Sought: a crystal among 9 crystals that contain tungsten with a volume per atom of 10.01 Å³, to within 0.30 Å³. Calculations use PET-OMat-S in UPET, one candidate after another.

Each candidate comes with a known mean atomic mass:

```
candidate         mean atomic mass (u)
ZrTi2WSi4 (Pm)                    60.4
TaW2 (I4/mmm)                    182.9
NbV2W (Heusler)                   94.7
WSiGe2O8 (Cmm2)                   40.4
KEuHfWO6 (F-43m)                  64.9
Zr2HfWSi4 (Pm)                    82.1
ZrNbW2Si4 (Pm)                    83.0
TiWN2 (P-3m1)                     64.9
WMo8 (I4/mmm)                    105.7
```

Earlier results for crystals that contain tungsten link mean atomic mass and volume per atom: where the mean atomic mass is higher, the volume per atom is mostly larger. This rule guides the search.

1. The first candidate is WMo8, and its volume per atom comes out as 15.83 Å³.
2. Since the value is too high, WSiGe2O8 follows, with its lower mean atomic mass of 40.4 u. The result is 9.97 Å³.

Its result matches the target of 10.01 Å³ within the tolerance, and the search stops after two runs.